One candidate at a time, PBEsol+U calculations in VASP 6.6.1 give the minimum direct gap of 13 crystals that contain sulfur, until one reaches 1.32 eV within 0.05 eV. The crystal structures were relaxed beforehand with a different method, PBEsol. For all candidates, the mean atomic mass is known beforehand:

| candidate | structure | mean atomic mass (u) |
|---|---|---|
| Zn7Se2S5 | I-4m2 | 55.4 |
| Zn3SeS2 | Imm2 | 56.5 |
| Ga2HgS4 | I-4 | 66.9 |
| LiCuS | P4_2/mmc | 34.2 |
| Mg2Zn2Te3S | Cm | 74.3 |
| ZnS | zinc blende | 48.7 |
| K2LiVS4 | Fddd | 33.0 |
| Zn2Be2Te3S | Cm | 70.5 |
| Zn4Te2SeS | Amm2 | 78.5 |
| Zn2Cd2Te3S | Cm | 96.3 |
| Mg4Te2SeS | Amm2 | 57.9 |
| ZnCd3SeS3 | R3m | 72.2 |
| MgZn2CdS4 | P3m1 | 49.5 |

The choice of candidate follows a trend from earlier results for crystals that contain sulfur: where the mean atomic mass is higher, the minimum direct gap is mostly smaller.

For Zn3SeS2, the first candidate, the result is 2.13 eV. The result is too high, so the next candidate has a higher mean atomic mass: Zn4Te2SeS, with 78.5 u. It gives 0.85 eV. Drawing a straight line through the last two results places the target near a mean atomic mass of 70.4 u. Next is Zn2Be2Te3S (70.5 u), which gives 1.44 eV. Linear estimate from the last two results: a mean atomic mass of about 72.1 u. Nearest candidate left: ZnCd3SeS3, with 72.2 u, giving 1.11 eV. The search ends without a match. Based on the results so far and the rule that guided the search, the wanted crystal should have a mean atomic mass between 70.5 u and 72.2 u, but none of the untried candidates falls in this range. The closest result came from Zn2Be2Te3S, with 1.44 eV.